### Crystals that contain titanium: selection by band gap

The 11 crystals that contain titanium considered here are calculated one at a time with r2SCAN+rVV10 in the unnamed plane-wave code, until one gives a band gap of 2.611 eV within 0.100 eV. The following table gives, for each candidate, the volume per atom as found in earlier calculations.

```
candidate        structure  volume per atom (Å³)
HfTiTe2Se2            P3m1                  26.6
TiNi4SiO8            F-43m                   9.7
ZrTi3O8               C222                  12.1
TiPtSi                Pnma                  14.6
TiCoSb        half-Heusler                  16.6
Ba2HfTiO6            Fm-3m                  13.5
Sr2Ti2Bi2OF2        I4/mmm                  20.0
TiZn2PbO6               R3                  11.1
Ti5Ir3              P4/mmm                  15.0
Sr2Ti2P2OF2         I4/mmm                  16.8
Ba2TiSnO6             P4mm                  13.4
```

The choice is guided by earlier results for crystals that contain titanium, in which a larger volume per atom is mostly accompanied by a smaller band gap. TiCoSb is taken first. Its band gap is 1.211 eV. The result falls short of the target. The next candidate is therefore ZrTi3O8, whose volume per atom is smaller at 12.1 Å³, and it yields 2.649 eV. That result is within the tolerance, and this crystal is therefore the one sought.